## Finding the biaxial strain in the (11-20) plane that gives InTlB2O6 (R-3) a chosen minimum direct gap

This section finds the biaxial strain in the (11-20) plane at which InTlB2O6 (R-3) has a minimum direct gap of 2.88 eV, within 0.01 eV. The runs use r2SCAN in VASP 6.6.1. Values can be obtained at -3, -2, -1 and 0 %, but not in between.

Starting at 0 %, the value is 2.76 eV. The opening run used the extreme setting at one end. Its result was too low. So the search moves inward to -1 %. This gives 2.83 eV.

A linear estimate from the last two runs puts the target near -1.7 %. The closest available setting is -2 %, which gives 2.89 eV. The result is close enough to the target. The search took three runs.